# Screening point defects in crystals that contain bismuth by maximum gap near the Fermi level

We look for a crystal with a maximum gap near the Fermi level of 0.409 eV within 0.080 eV among 12 point defects in crystals that contain bismuth. Each candidate gets its own PBE calculation in the unnamed code. Earlier calculations give the change in volume per atom of each candidate, as the following table lists.

```
candidate   crystal structure                                                               defect  change in volume (%)
KBiTe2                   R-3m  P-doped, −0.8% biaxial strain in the (0001) plane, cell of 28 atoms                  -0.5
AlFe2BiO6                  R3                                           Ti-doped, cell of 40 atoms                  -2.3
Al5BiSb4                I-4m2                                           Sn-doped, cell of 50 atoms                  -0.3
ScBiO3                    R3c                                           Mn-doped, cell of 30 atoms                  -1.3
NaBiS2                   R-3m                                           Cl-doped, cell of 28 atoms                   2.1
NaTi2BiO6                C2/m                                            F-doped, cell of 30 atoms                   2.9
Na2AgBi3S6               C2/m                                           Sb-doped, cell of 24 atoms                  -0.7
Ca2NbBiO6                Amm2                                           Ta-doped, cell of 40 atoms                   0.1
NbBiO4                   Pnna                                            N-doped, cell of 48 atoms                   0.7
GaBiO3                    R3c                                                              16.7% N                   1.6
BiSbTe2Se                 P-1                                            P-doped, cell of 30 atoms                  -3.5
V3Bi3N8                    Pm                                           Hf-doped, cell of 28 atoms                   1.1
```

Among point defects in crystals that contain bismuth, a larger change in volume per atom mostly goes with a larger maximum gap near the Fermi level, according to earlier results. This guides our choice of candidates.

First we compute Sn-doped Al5BiSb4 and find a maximum gap near the Fermi level of 0.866 eV.

We need a smaller change in volume per atom and take Mn-doped ScBiO3, with -1.3 %. It returns 1.043 eV.

Contrary to the rule, Mn-doped ScBiO3 lands further from the target, so other factors besides the change in volume per atom matter. We continue. Since the value is too high, we choose Ti-doped AlFe2BiO6, with a smaller change in volume per atom of -2.3 %, and obtain 0.520 eV.

The result exceeds the target. Next comes P-doped BiSbTe2Se, whose change in volume per atom is smaller at -3.5 %, and it yields 0.361 eV.

This meets the target 0.409 eV, so this crystal is the one we look for. The search ends after four runs.